## A target density among crystals of two elements

This search goes through 11 crystals of two elements one at a time, calculating the density with CHGNet 0.3.0 in the chgnet package, until one reaches 5.5 g/cm³ within 0.2 g/cm³. Each candidate's mean atomic mass, already known, is given below.

| candidate | structure | mean atomic mass (u) |
|---|---|---|
| CrSe | NiAs type | 65 |
| ScB2 | P6/mmm | 22 |
| TbSe | rock salt | 119 |
| Si7Ge | Amm2 | 34 |
| CuBi | NiAs type | 136 |
| K2S | antifluorite | 37 |
| MgZr3 | Cu3Au type | 74 |
| InAs | Pa-3 | 95 |
| MgSi2 | R-3m | 27 |
| Si7Sn | R3 | 39 |
| MoB | Cmcm | 53 |

Going by earlier results for crystals of two elements, candidates with a higher mean atomic mass should mostly have a higher density, so the choice is made on that basis.

Starting with InAs, we obtain 5.8 g/cm³.

That is too high, so next is a crystal with a lower mean atomic mass: MgZr3, at 74 u. It gives 5.5 g/cm³.

This crystal matches the target of 5.5 g/cm³, and the search stops.